# Strain normal to the plane of Al2Ga3InN6 (Cm) as a function of biaxial strain in the (001) plane

Which biaxial strain in the (001) plane brings the strain normal to the plane of Al2Ga3InN6 (Cm) to -0.957 %, within 0.100 %? SevenNet-0 calculations in SevenNet 0.13.0 are made at several settings to find out. The available settings are limited to -1.5, -0.75, +0.75 and +1.5 %.

Starting at -1.5 % gives a value of 0.952 %. So far the value was too high. The next setting, +0.75 %, lies on the side indicated by the fact that a crystal that is stretched in a plane usually gets thinner across it. Its result was -0.481 %. By a straight line through the two latest values, the target lies at about +1.50 %. At +1.5 %, the nearest setting, the result is -0.968 %. After three runs, the setting +1.5 % gives -0.968 %, which meets the target of -0.957 %.

The following table gives every run described above, in order of execution.

```
strain (%)	normal strain (%)
-1.5	0.952
0.75	-0.481
1.5	-0.968
```